The question: at which biaxial strain in the (0001) plane does the Fermi velocity of FeCoNi (P3m1) reach 2.33 ×10⁵ m/s, within 0.01 ×10⁵ m/s? We answer it with PBE calculations in VASP 6.6.1. The available settings are 0, +0.5, +1 and +1.5 %. No other values can be run.

The search begins at 0 %, where the value is 2.43 ×10⁵ m/s.
The first run used the setting at one end of the range, and its value came out too high. Only settings on one side remain, so +0.5 % is next. It gives 2.39 ×10⁵ m/s.
The value moved the right way. It is still short of the target. At +1.5 %, further on, it is 2.33 ×10⁵ m/s.
That is close enough to 2.33 ×10⁵ m/s. We stop here.